### A search of films that contain sulfur by electron affinity

The goal is to find which of 11 films that contain sulfur has an electron affinity of 4.2 eV, within 0.1 eV. The electron affinity is calculated with PBE in CP2K 2026.2, one candidate at a time. The structures used here come from an earlier relaxation with PBEsol. Earlier calculations give the band gap for every candidate. We collect them in the following table.

| candidate | crystal structure | film | band gap (eV) |
|---|---|---|---|
| Cd5Te2SeS2(11-20) | R3m | 6.5 Å | 1.59 |
| TiAg4S4(100) | I-42m | 5.9 Å | 1.34 |
| Zr5Si5S4O16(001) | – | 13 Å, S at the surface | 1.35 |
| Cs2HfS3(010) | P2_1/m | 7.7 Å | 2.57 |
| Pb5TeS4(110) | I4/m | 6.7 Å | 0.79 |
| NaInS2(11-20) | R-3m | 7.6 Å | 2.29 |
| CsTlP2S6(100) | Imm2 | 10.6 Å | 1.56 |
| LiAlS2(11-20) | P3m1 | 11.3 Å | 2.42 |
| Pb4TeSe2S(110) | P4mm | 9.2 Å | 0.49 |
| Pb3TeSeS(11-20) | P3m1 | 4.3 Å | 1.54 |
| Cd3Hg3TeSe2S3(10-10) | P31m | 19.3 Å | 0.46 |

The choice of candidate follows earlier results. For films that contain sulfur, the electron affinity mostly falls as the band gap rises. I started with Pb3TeSeS(11-20). The calculation gives 3.3 eV. This is too low. The next choice is Pb4TeSe2S(110), which has a smaller band gap of 0.49 eV. Its result is 3.9 eV. This result is too low. So the next candidate should have a smaller band gap. I chose Cd3Hg3TeSe2S3(10-10), with a band gap of 0.46 eV. It gives 4.9 eV. After three runs, no matching crystal was found. The search rule and the earlier results set the expected band gap between 0.46 eV and 0.49 eV. However, no untried candidate has a band gap in this interval. The nearest result belongs to Pb4TeSe2S(110), with a value of 3.9 eV.